The task is to find, among 11 crystals of space group I-4, one with a maximum zone-centre phonon frequency without LO shift of 536.2 cm⁻¹, give or take 20.0 cm⁻¹. Candidates are calculated one by one with r2SCAN in the unnamed code.

Earlier calculations already give the mean nearest-neighbour distance of each candidate, as the table below shows.

| candidate | mean nearest-neighbour distance (Å) |
|---|---|
| Li2GaInS4 | 2.3461 |
| BPO4 | 1.4742 |
| Li2CdSiSe4 | 2.4002 |
| Mg2SiGeN4 | 1.8508 |
| GaAuSiSe4 | 2.3588 |
| In2AgAuS4 | 2.4984 |
| MgCdSn2P4 | 2.5311 |
| MgCdPb2N4 | 2.1429 |
| GaAgSiSe4 | 2.3596 |
| ZnCu2PbS4 | 2.3349 |
| AlGaAg2Se4 | 2.4666 |

For crystals of space group I-4, past results indicate that the mean nearest-neighbour distance and the maximum zone-centre phonon frequency without LO shift tend to move in opposite directions. A larger mean nearest-neighbour distance therefore points to a lower maximum zone-centre phonon frequency without LO shift, which informs the next choice.

First up is Mg2SiGeN4: its maximum zone-centre phonon frequency without LO shift comes out at 827.0 cm⁻¹. To bring the value down, the next choice has a larger mean nearest-neighbour distance: MgCdPb2N4, at 2.1429 Å, giving 543.8 cm⁻¹. That settles it: this is the crystal that meets the target of 536.2 cm⁻¹.